Among 10 crystals that contain silicon, a crystal with a formation energy of 0.34 eV/atom within 0.05 eV/atom is sought. The formation energy is calculated for one candidate at a time, with PBE in GPAW.

The table below lists the volume per atom of each candidate, taken from earlier calculations.

```
candidate,volume per atom (Å³)
NiRuSiGe (P2_1),13.058
Zr3Si2GeN8 (C2),12.380
Si2GeSb4 (P2_1/m),32.869
Pt2SiGe (P2_1/m),16.172
ZrTiSiGe (Pmm2),17.272
ZrSi4GeN8 (I-4),11.036
SrSi2Sn2 (P-3m1),27.319
NiMoSi (half-Heusler),14.674
ZrSi2SnO8 (Immm),10.388
ZnCuSi (P-62m),14.618
```

The choice is guided by earlier results for crystals that contain silicon, in which a larger volume per atom mostly came with a higher formation energy. The first candidate is NiMoSi, with a calculated formation energy of 0.01 eV/atom. With the result too low, ZrTiSiGe is calculated next, as its volume per atom of 17.272 Å³ is larger. The value obtained is -0.54 eV/atom. For ZrTiSiGe, the result departs from the target, against the expected tendency. This shows that more than the volume per atom is involved. The search proceeds. As the last value lies below the target, SrSi2Sn2, with a larger volume per atom of 27.319 Å³, follows. It yields -0.11 eV/atom. A larger volume per atom is sought because the last value is too low. The candidate Si2GeSb4 (32.869 Å³) is taken and gives 0.32 eV/atom. This result is close enough to 0.34 eV/atom, and the crystal is taken as the one sought. In total, four runs were made.